The task is to bring the lattice parameter a of ZnCuSn2O6 (R3) to 5.3288 Å, within 0.0050 Å, by changing the pressure. Each run is a MACE-MPA-0 calculation in MACE 0.3.16. The choice is limited to 0, 4, 8 and 16 GPa. A run at a setting in between is not possible.

We start at 0 GPa. The result is 5.3607 Å. With the value too high, and knowing that pressure usually shortens the lattice parameters, we choose 8 GPa. This run gives 5.2982 Å. A straight line through the last two runs reaches the target at about 4.1 GPa. The nearest available setting is 4 GPa. It gives 5.3262 Å. This is close enough to 5.3288 Å. The search ends after three runs.

All runs described above are listed here in order.

```json
[
  {"pressure (GPa)": 0, "a (Å)": 5.3607},
  {"pressure (GPa)": 8, "a (Å)": 5.2982},
  {"pressure (GPa)": 4, "a (Å)": 5.3262}
]
```